Which strain along [1-100] under uniaxial stress gives YB2 (P6/mmm) a transverse strain of -0.227 %, within 0.020 %? We find out by calculation with PET-OMAD-S in UPET 0.3.1. Runs are available only at -1.5, -0.75, +0.75 and +1.5 %.

The starting point is +0.75 %. There the value is -0.118 %. So far the value is too high. We know that a crystal that is stretched in one direction usually shrinks across it. The search therefore moves to +1.5 %. The result is -0.230 %. The target was -0.227 %. This result lies within the tolerance, so we stop after two runs.